The strain normal to the plane of Mg5ZnO6 (C2/m) should come to 1.814 %, give or take 0.200 %. We vary the biaxial strain in the (001) plane and compute the strain normal to the plane with rigid-ion Morse in LAMMPS 22 Jul 2025. The search is limited to -2.4, -1.2, +1.2 and +2.4 %. Runs at other settings are not possible.

The first run, at -1.2 %, gives 0.878 %.

So far the result is too low. We know that a crystal that is stretched in a plane usually gets thinner across it. This points to -2.4 %, which gives 1.847 %.

That is close enough to 1.814 %. The search stops after two runs.

An interpolation between runs puts exactly 1.814 % at about -2.36 %.